Calculations with PBEsol in VASP are used to determine the share of Ga replaced by Al at which Li2GaRh (F-43m) attains a volume per atom of 12.97 Å³, to within 0.01 Å³. Runs are possible at no settings other than 0, 25, 50, 75 and 100 %, so the question can be answered only to within the spacing of this set.

A first calculation at 75 % yields 13.05 Å³. Being too high, this calls for a change of setting, but its direction cannot be told from one run. A second run at 100 % gives 13.08 Å³. The last two runs, joined by a straight line, suggest that the target is reached at about 8 %. We therefore take 0 %, the nearest setting, and obtain 12.94 Å³. A straight line through the last two runs reaches the target at about 21 %. The nearest available setting is 25 %, which gives 12.97 Å³. That is close enough to 12.97 Å³, so no further run is needed.

The table below summarises the full sequence of runs just described, from the first to the last.

| share replaced (%) | volume per atom (Å³) |
|---|---|
| 75 | 13.05 |
| 100 | 13.08 |
| 0 | 12.94 |
| 25 | 12.97 |